## LaBiS2O (single layer): ionisation energy as controlled by biaxial strain in its plane

The aim is to find the biaxial strain in its plane at which LaBiS2O (single layer) has an ionisation energy of 5.359 eV (tolerance 0.008 eV). Calculations were run with RPBE in PySCF 2.15.1. The crystal structures had been relaxed beforehand with PBE, not with the method used for these calculations. The available settings are limited to 0, +1, +2 and +3 %.

A first calculation at +2 % returns 5.317 eV. This is too low, and a single run does not show which direction to take, so a second run is made at +1 %. It gives 5.265 eV. The last two runs, joined by a straight line, point to about +2.8 %. Taking the nearest available setting, +3 %, gives 5.360 eV. The result falls within the tolerance, which completes the search.

The table below lists every run described above, in the order in which they were carried out.

```
strain (%),ionisation energy (eV)
2,5.317
1,5.265
3,5.360
```